### Searching crystals of three elements for a target band gap

We sought, among 13 crystals of three elements, one with a band gap of 6.0 eV, within 0.2 eV. The band gap was calculated for one candidate at a time, using PBE0@PBE in GPAW. All calculations were performed on structures relaxed beforehand with r2SCAN. The mean atomic mass of each candidate is already known and listed below.

| candidate | structure | mean atomic mass (u) |
|---|---|---|
| HfSiC2 | P6_3mc | 57.65 |
| Ga6AsP5 | P3m1 | 54.01 |
| La3NbO7 | Cmcm | 56.51 |
| Si3Ge3N8 | P31c | 29.59 |
| Cd3HgS4 | P3m1 | 83.26 |
| CaP2C | R-3m | 28.51 |
| K5NaSb2 | P3m1 | 57.75 |
| MgCd7O8 | Cm | 58.70 |
| Bi5Sb3Te12 | Pm | 147.07 |
| AlInO3 | C2/m | 37.96 |
| Si3SnO8 | P3m1 | 27.58 |
| CsAuBr3 | I4/mmm | 113.92 |
| Y2Br3N | Ibam | 71.92 |

Guided by earlier results for crystals of three elements, candidates were chosen on the basis that a higher mean atomic mass mostly goes with a smaller band gap among them. The first candidate, MgCd7O8, gives a band gap of 2.0 eV. The result falls short of the target. Moving to a lower mean atomic mass, we calculated Si3SnO8 (27.58 u) and obtained 5.9 eV. Since its value matches the target of 6.0 eV within the tolerance, this crystal is the one that was looked for.